### Crystal selection by mean nearest-neighbour distance among crystals that contain sulfur

Among 10 crystals that contain sulfur, a crystal with a mean nearest-neighbour distance of 2.5017 Å (tolerance 0.0200 Å) is sought. Each candidate is calculated separately with LDA in SIESTA. Known values of mean atomic mass for all candidates:

| candidate | structure | mean atomic mass (u) |
|---|---|---|
| LiAlS2 | P3m1 | 25 |
| RuS2 | Pa-3 | 55 |
| NbMoSe3S | P3m1 | 76 |
| Pb2SeS | P-1 | 131 |
| ZnSO4 | F-43m | 27 |
| Zn2Cd4Te3S3 | C2 | 88 |
| Mg4Se3S | P-6m2 | 46 |
| SnTeS | R3m | 93 |
| LiScS2 | P-6m2 | 29 |
| Mg3CdS4 | Pm-3m | 39 |

The choice is guided by earlier results for crystals that contain sulfur: in these, the mean nearest-neighbour distance is mostly larger where the mean atomic mass is higher.

Candidate 1: RuS2. Calculated mean nearest-neighbour distance: 2.2468 Å.

Since the value falls short of the target, the search moves to a higher mean atomic mass. Zn2Cd4Te3S3, at 88 u, gives 2.4918 Å.

This is the crystal that was looked for. No further candidates are examined.